Using VASP 6.6.1 with PBEsol, we search for the pressure giving Ti4Al2CN (P-3m1) a mean nearest-neighbour distance of 2.245 Å, within 0.002 Å. Only the settings 0, 2.5, 5, 7.5 and 10 GPa are available for runs.

First, at 0 GPa: 2.264 Å. It is known that pressure usually brings the atoms closer together. As the current value is too high, the search moves to 2.5 GPa and obtains 2.254 Å. Linearly, the last two runs point to about 4.8 GPa. Running at 5 GPa, the nearest available, yields 2.245 Å. That is close enough to the target of 2.245 Å, and the search stops here.